### Locating the biaxial strain in the (111) plane at which BaZrO3 (cubic perovskite) reaches a target volume per atom

The target is a volume per atom of 14.534 Å³ for BaZrO3 (cubic perovskite), with a tolerance of 0.040 Å³. We vary the biaxial strain in the (111) plane and calculate each setting with PBEsol in GPAW. We can run the calculation at -2, -1, 0, +1 and +2 %, and at no other setting.

The search begins at +1 %, with a result of 14.799 Å³. The result so far is too high, and stretching a crystal usually gives it more volume. On that basis the search continues with -1 %, which returns 14.431 Å³. From the last two runs, a linear estimate gives about -0.4 %. At 0 %, the nearest available setting, the result is 14.613 Å³. Settings -1 % and 0 % bracket the target of 14.534 Å³, but neither result lies within the tolerance, and there is no available setting between them. The best we can report is 0 %, which gave 14.613 Å³. Linear interpolation between the two places the target at about -0.4 %.